Selection of a crystal with a given minimum direct gap from a set of crystals that contain oxygen

Among 15 crystals that contain oxygen, the one with a minimum direct gap of 1.92 eV, within 0.10 eV, is sought. The minimum direct gap is calculated for one candidate at a time with LDA in SIESTA. The crystal structures were relaxed beforehand with r2SCAN.

The following table gives the known mean atomic mass of each candidate.

```
candidate                  mean atomic mass (u)
BaTiO3 (cubic perovskite)                 46.64
ScTaPb2O6 (P4/mmm)                        73.63
Ba3HfSn2O9 (P4/mmm)                       64.79
SiO2 (C2/c)                               20.03
BaNaHfBiO6 (F-43m)                        64.38
Ba3MgNb2O9 (P-3m1)                        51.07
Y2Hf2O7 (C2/m)                            58.80
ZnAl2O4 (spinel)                          26.19
MgO2 (Pa-3)                               18.77
ZrO2 (P4_2/nmc)                           41.07
Zn2SiO4 (Pbam)                            31.83
MgHfAl2O6 (R32)                           35.28
Na2MgSiO4 (C222_1)                        20.30
SrCaSn2O6 (P4/mmm)                        46.11
Al2Ga2SiO8 (Cm)                           26.88
```

Earlier results for crystals that contain oxygen show that those with a higher mean atomic mass mostly have a smaller minimum direct gap. This was used to guide the choice of candidates. For Y2Hf2O7, the first candidate, the minimum direct gap is calculated to be 4.44 eV. Since the value is too high, the search moves to a higher mean atomic mass. For ScTaPb2O6, with 73.63 u, 1.93 eV is obtained. This crystal is thus the one sought, and no further candidates were calculated. In total, two runs were made.